### Tuning the transverse strain of MnCoNi2 (Pmmm) by strain along [001] under uniaxial stress

At what strain along [001] under uniaxial stress is the transverse strain of MnCoNi2 (Pmmm) equal to -0.296 %, within 0.030 %? We answer with MEAM runs in LAMMPS 22 Jul 2025. The search is restricted to -1, -0.5, +0.5 and +1 %, since no other settings can be run.

We begin at -0.5 % and obtain 0.152 %. Because a crystal that is stretched in one direction usually shrinks across it, a result that is too high calls for +0.5 % next. It gives -0.150 %. The last two runs, joined by a straight line, meet the target at about +0.98 %. At +1 %, the nearest setting, the result is -0.303 %. This lies within the tolerance, so the search ends after three runs.